Using PBEsol in the unnamed code, we search for the biaxial strain in the plane normal to [001] that brings the pressure of KTaO3 (cubic perovskite) to 9.0 GPa, accepting any result within 0.5 GPa. The setup allows runs at -3, -2.4, -1.2 and −0.6 % only, and nothing in between.

The first run, at −3 %, gives 12.1 GPa.
Our current value was too high. Physics helps here: stretching a crystal lowers the pressure in it. That fixes the side of the next setting, −1.2 %, and the run there gave 4.3 GPa.
The last two runs define a straight line that crosses the target at about −2.28 %. At −2.4 %, the closest setting we can use, the result is 9.3 GPa.
This result is inside the tolerance, so the search is complete.